The question: which of 10 crystals that contain gallium has an effective electron mass of 0.35 mₑ, within 0.02 mₑ? The effective electron mass is calculated with LDA in CP2K 2026.2, for one candidate at a time.

Earlier calculations give the band gap of each candidate. They are listed below.

```
candidate            band gap (eV)
Al2GaIn2N5 (Cm)                1.3
GaN (P-6m2)                    1.4
AlGaCu2O4 (P-3m1)              1.4
YGaO3 (R3c)                    3.9
AlGaO3 (R3c)                   4.0
AlGa2As2P (P3m1)               1.0
Ga4SbAsP2 (I-4)                0.7
Al5GaAsP5 (Pmm2)               1.3
Al2GaIn3P6 (P3m1)              0.8
Sc2Al6Ga3InP12 (P1)            1.5
```

In crystals that contain gallium, band gap and effective electron mass mostly move together. Those with a larger band gap tend to have a larger effective electron mass. We choose with this in mind.

Start with AlGa2As2P. The calculated effective electron mass is 0.07 mₑ.

The result is below the target. We move to YGaO3, with a larger band gap of 3.9 eV. Its result is 0.48 mₑ.

Too high. The next candidate should have a smaller band gap. We take Sc2Al6Ga3InP12 (1.5 eV), which gives 0.34 mₑ.

This crystal meets the target of 0.35 mₑ. The search is complete.